The question here is which biaxial strain in the (001) plane gives HfSi2GeO8 (Imm2) an effective hole mass of 1.611 mₑ, to within 0.010 mₑ. Calculations with PBEsol, run in GPAW, are used to answer it. Within this protocol, a run can be made at each of -2, -1, 0, +1 and +2 %, and at no setting outside this list.

Run 1 is made at 0 %. It gives 1.554 mₑ.

The value lies below the target, and a single point does not tell the direction, so we try -1 % next and obtain 1.520 mₑ.

The last two runs, joined by a straight line, point to roughly +1.7 %. The closest setting that can be used is +2 %, and it yields 1.676 mₑ.

From the last two results a linear estimate of +0.8 % follows. The nearest available setting to this is +1 %, which gives 1.614 mₑ.

The deviation from the target is now within the tolerance. The search therefore ends after four runs.

Each run mentioned above appears once in the table below, in the order of execution.

| strain (%) | hole mass (mₑ) |
|---|---|
| 0 | 1.554 |
| -1 | 1.520 |
| 2 | 1.676 |
| 1 | 1.614 |